Calculations with r2SCAN, run in VASP, can tell us at which biaxial strain in the (001) plane the density of AlIn3N4 (Cm) comes to 6.20 g/cm³, within a tolerance of 0.01 g/cm³. Only the following settings can be computed: -1.5, -0.75, 0, +0.75 and +1.5 %.

The first run, at 0 %, gives 6.25 g/cm³. With the current result too high, physics offers a clear hint: stretching a crystal usually lowers its density. Following that hint, the search moves to +0.75 %, which gives 6.20 g/cm³. This result is within the tolerance, which brings the search to an end.